## Biaxial strain in the (110) plane required for a target volume per atom in MnIr (P4/mmm)

At which biaxial strain in the (110) plane does the volume per atom of MnIr (P4/mmm) reach 13.193 Å³, within 0.030 Å³? Calculations with SevenNet-l3i5 in SevenNet 0.13.0 answer this. The available settings are limited to -2.4, -1.2, 0, +1.2 and +2.4 %.

The first run, at 0 %, gives 12.980 Å³.
So far the value was too low. The next setting, +1.2 %, lies on the side indicated by the fact that stretching a crystal usually gives it more volume. Its result was 13.117 Å³.
A linear estimate from the last two results puts the target near +1.9 %. The closest setting is +2.4 %, which gives 13.242 Å³.
Between the adjacent settings +1.2 % and +2.4 %, the result passes the target of 13.193 Å³. Both values miss the tolerance. The best available is +2.4 %, giving 13.242 Å³. Interpolating linearly, the target would be reached at about +1.9 %.